## Matching a target formation energy within a set of crystals of space group Cmc2_1 that contain oxygen

Among 11 crystals of space group Cmc2_1 that contain oxygen, we look for a formation energy of -0.93 eV/atom. A deviation of up to 0.07 eV/atom is accepted. Candidates are calculated one by one with PBE, using VASP.

The table lists the volume per atom for each candidate. These values come from earlier calculations.

| candidate | volume per atom (Å³) |
|---|---|
| MgCd2O3 | 15.272 |
| MgZn2O3 | 12.323 |
| Sc2TiGeO7 | 11.247 |
| Sc2HfGeO7 | 12.143 |
| Na2GeO3 | 14.587 |
| LaAsO4 | 12.922 |
| Na2SiO3 | 13.299 |
| CuGeO2 | 12.298 |
| Sc2ZrGeO7 | 12.216 |
| TaVO4 | 12.166 |
| Zn3TeO2 | 16.533 |

In crystals of space group Cmc2_1 that contain oxygen, volume per atom and formation energy mostly rise together: a larger volume per atom goes with a higher formation energy. Earlier results show this, and we use it here. The first candidate is MgZn2O3. Its formation energy comes out at -1.85 eV/atom. The result is below the target. Next: a crystal with a larger volume per atom, namely Na2GeO3 (14.587 Å³). Result: -1.80 eV/atom. Too low. We move to a larger volume per atom and pick Zn3TeO2, whose volume per atom is 16.533 Å³. This gives -0.98 eV/atom. This crystal meets the target of -0.93 eV/atom. The search ends after three runs.